**Ge11Sn5 (Pm): lattice parameter b against share of Sn replaced by Si**

Aim: find the share of Sn replaced by Si at which Ge11Sn5 (Pm) has a lattice parameter b of 4.2516 Å, within 0.0100 Å. Method: SevenNet-l3i5, run in SevenNet. The available settings are 0, 40, 60, 80 and 100 %, and no others.

First run at 80 %: the result is 4.0475 Å.

This falls short, but a single run gives no direction. A second run, at 40 %, gives 4.1452 Å.

Right direction, too short a step. At 0 %, further on, the value is 4.2517 Å.

The result is within the tolerance. The search is complete after three runs.